Finding the strain along [0001] under uniaxial stress at which Sc2GaInO6 (P-3m1) has a desired volume per atom

To establish the strain along [0001] under uniaxial stress at which the volume per atom of Sc2GaInO6 (P-3m1) equaled 12.686 Å³ to within 0.010 Å³, a series of PBE calculations was run in VASP. Only the settings -1.5, -0.75, 0, +0.75 and +1.5 % were available for the calculations.

The first run, at 0 %, gave 12.623 Å³. The result was too low, so the next setting was taken on the side indicated by the relation that stretching a crystal usually gives it more volume. +1.5 % was then calculated, giving 12.748 Å³. A linear estimate based on the last two runs gave about +0.76 %, and the next calculation was made at the nearest setting, +0.75 %. It gave 12.684 Å³. This value fell within the tolerance, so the search was concluded after three runs.